**Locating a desired transverse speed of sound among crystals of space group I4/mmm**

Among 17 crystals of space group I4/mmm, we searched for one with a transverse speed of sound of 2.74 km/s, within 0.05 km/s, calculating the transverse speed of sound with MEAM in LAMMPS for one candidate at a time. Values of the volume per atom from earlier calculations were available for all candidates and are given below.

\begin{tabular}{lr}
\hline
candidate & volume per atom (Å³) \\
\hline
Co2Cu & 11.4 \\
FeCo2Ni2 & 11.2 \\
Ni8W & 11.3 \\
Pd8Mo & 14.8 \\
Mn2FeCo5 & 11.3 \\
FeCo8 & 11.2 \\
Co4Pd & 11.8 \\
Fe2Ni & 11.6 \\
V4Pd5 & 14.4 \\
Co2Ni & 11.0 \\
CoNi3 & 11.0 \\
Co3Pd2 & 12.5 \\
MnNi4 & 11.2 \\
FePd3 & 14.2 \\
V8Pt & 14.0 \\
AlPd8 & 14.3 \\
FeNi2 & 11.3 \\
\hline
\end{tabular}

Earlier results for crystals of space group I4/mmm showed that those with a larger volume per atom mostly had a lower transverse speed of sound. This trend guided the choice of candidates.

First, 3.11 km/s was obtained for FeCo8. The value lay above the target, and the search moved to a larger volume per atom. The candidate Co3Pd2, with a volume per atom of 12.5 Å³, gave 3.66 km/s. The result for Co3Pd2 moved away from the target, contrary to the rule of thumb, so the volume per atom did not determine the outcome alone. The search continued. Since the value exceeded the target, the next candidate was chosen with a larger volume per atom. The calculation for Pd8Mo (14.8 Å³) yielded 2.17 km/s. The last two results, joined by a straight line, pointed to a volume per atom of about 13.9 Å³. Among those left, V8Pt was closest at 14.0 Å³, and it gave 2.76 km/s. After four runs, V8Pt was found to meet the target, with 2.76 km/s.